We look for the pressure that gives AlBAsN (R3m) a density of 4.35 g/cm³, within 0.01 g/cm³. Each run is a PBEsol calculation in GPAW. Only the settings 0, 2, 4 and 6 GPa can be used for the runs.

The first run is at 0 GPa. It gives 4.24 g/cm³.

The value so far is too low. Since pressure raises the density, we move to 4 GPa. It gives 4.35 g/cm³. The result is within the tolerance. The search is done.